Out of 14 crystals that contain indium, one is sought whose density equals 4.0 g/cm³ within 0.1 g/cm³. The density is computed candidate by candidate with GFN1-xTB in tblite.

The mean atomic mass of each candidate needs no new calculation. It is given in the table below.

\begin{tabular}{lr}
\hline
candidate & mean atomic mass (u) \\
\hline
Ga4InAs5 (I-4) & 76.8 \\
Al2In3P5 (Cm) & 55.3 \\
Ga2InAs3 (Cmc2\_1) & 79.8 \\
In4SbAs3 (I-42m) & 100.7 \\
In4As3P (P3m1) & 89.4 \\
Al3In2AsP4 (R3m) & 50.9 \\
InB7P8 (P-6m2) & 27.4 \\
In8As7P (Pm) & 92.1 \\
Al2Ga2InAsP4 (Cm) & 50.7 \\
Ga4In3P7 (R3m) & 60.0 \\
Al2In2AsP3 (Fmm2) & 56.4 \\
Al3GaIn2P6 (P31m) & 47.2 \\
Ga2InP3 (P3m1) & 57.9 \\
AlGaInP3 (P1) & 50.7 \\
\hline
\end{tabular}

The choice among candidates rests on a trend seen earlier for crystals that contain indium. There, a higher density mostly accompanies a higher mean atomic mass. The first candidate is In8As7P. Its density comes out as 5.5 g/cm³. Too high a value calls for a lower mean atomic mass. The candidate Ga4In3P7, with 60.0 u, is calculated next and gives 4.2 g/cm³. The last two results define a straight line that meets the target at a mean atomic mass near 55.1 u. The candidate Al2In3P5, with 55.3 u, comes closest. The calculation gives 3.8 g/cm³. Drawing a straight line through the two latest results gives a mean atomic mass of roughly 57.6 u. Among those left, Ga2InP3 lies nearest, at 57.9 u. It yields 4.1 g/cm³. This is the crystal that was looked for. No further candidate needs to be examined.